**Searching crystals that contain yttrium for a given formation energy**

Find which of 12 crystals that contain yttrium has a formation energy within 0.10 eV/atom of -1.62 eV/atom. Each candidate is calculated in turn, using PBEsol in VASP. Known values of mean atomic mass for the candidates:

| candidate | structure | mean atomic mass (u) |
|---|---|---|
| Lu3YS3O3 | Pm | 75.80 |
| LaYGe4 | P6/mmm | 86.39 |
| Y2ZrPbO6 | R32 | 57.22 |
| Cs3YBr6 | Fm-3m | 96.71 |
| YNbPt2 | Amm2 | 142.99 |
| LiYZn4Ge4 | P4mm | 64.79 |
| Ba2YRuO6 | Fm-3m | 56.06 |
| YAuO3 | R32 | 66.77 |
| YInPb2Se5 | Cmc2_1 | 112.55 |
| LuYAl2O6 | R32 | 41.38 |
| LuY3Al2O9 | P31m | 42.64 |
| Cs2YAgBr6 | P4/mmm | 94.20 |

Earlier results for crystals that contain yttrium show that those with a higher mean atomic mass mostly have a higher formation energy. This guides the choice. Candidate 1 is Ba2YRuO6, with a formation energy of -2.56 eV/atom. Too low, so LaYGe4 is tried next, with its higher mean atomic mass of 86.39 u. Result: -0.64 eV/atom. The linear estimate for the mean atomic mass is about 70.91 u. The nearest candidate left is YAuO3 (66.77 u), giving -1.60 eV/atom. That matches the target within the tolerance, and the search is complete after three runs.